The aim is to find the biaxial strain in the (10-10) plane at which SiC (wurtzite) has a mean nearest-neighbour distance of 1.8895 Å, to within 0.0007 Å. Each trial setting is calculated with PBEsol using GPAW. Runs are available at -0.8, 0, +0.8 and +1.6 % and at no other settings.

A first calculation at 0 % returns 1.8867 Å. The value obtained so far is too low. Since stretching a crystal usually moves its atoms apart, the next run uses +1.6 %, which gives 1.8927 Å.

From the last two results, a linear estimate places the target at roughly +0.75 %. The run at +0.8 %, the nearest available setting, yields 1.8898 Å. The result is close enough to the target of 1.8895 Å, and no further runs are needed.